Task: find which of 16 crystals of two elements has a density of 2.285 g/cm³, within 0.500 g/cm³. The density is calculated for one candidate at a time, with PET-MAD-S 1.6 in UPET. For every candidate, the mean atomic mass is known in advance. It is given below.

```
candidate,structure,mean atomic mass (u)
Si4Ge,I-4m2,37
Au2P3,C2/m,97
Ag2Te,antifluorite,114
LiPb,P4/mmm,107
ZnAl,Cm,46
TaP,NiAs type,106
SnC,R3m,65
YH2,fluorite,30
Ge5C,P-62m,63
AgPt,P4/mmm,151
TaSi2,I4/mmm,79
CuP2,P2_1/c,42
NbW3,Fm-3m,161
ZnSe2,Pa-3,74
Ga4Ru3,C2/m,83
CaH2,Pnma,14
```

Earlier results on crystals of two elements are used here. In that group, the density is mostly higher where the mean atomic mass is higher. We start with TaP. Result: 11.274 g/cm³. Too high, so we look for a lower mean atomic mass. CaH2 has 14 u. It gives 1.976 g/cm³. This is the crystal that was looked for. The search ends after two runs.